The task in this entry is to find, among 12 crystals with the cubic perovskite structure, one whose maximum zone-centre phonon frequency without LO shift is 223.6 cm⁻¹ within 20.0 cm⁻¹. Each candidate is calculated separately with r2SCAN in the unnamed code. The following table collects the volumes per atom of the candidates, taken from earlier calculations.

| candidate | volume per atom (Å³) |
|---|---|
| LiTaO3 | 12.1 |
| NaMgF3 | 11.7 |
| CaSnO3 | 13.0 |
| CsMgF3 | 14.8 |
| NaSbO3 | 11.9 |
| CsZnF3 | 15.0 |
| RbMgF3 | 13.4 |
| RbTaO3 | 13.1 |
| BaZrSe3 | 29.1 |
| ZnTlF3 | 14.0 |
| CaNbO3 | 12.8 |
| KMgF3 | 12.6 |

For crystals with the cubic perovskite structure, earlier results show that a lower maximum zone-centre phonon frequency without LO shift mostly comes with a larger volume per atom. This guides my choice among the candidates.

CaNbO3 comes first and gives 654.6 cm⁻¹.

To bring the value down I take CsZnF3, whose volume per atom of 15.0 Å³ is larger. It yields 297.5 cm⁻¹.

Since the result lies above the target, I choose a candidate with a larger volume per atom. It is BaZrSe3 (29.1 Å³), and the result is 209.9 cm⁻¹.

The search is complete after three runs, since this is the crystal sought.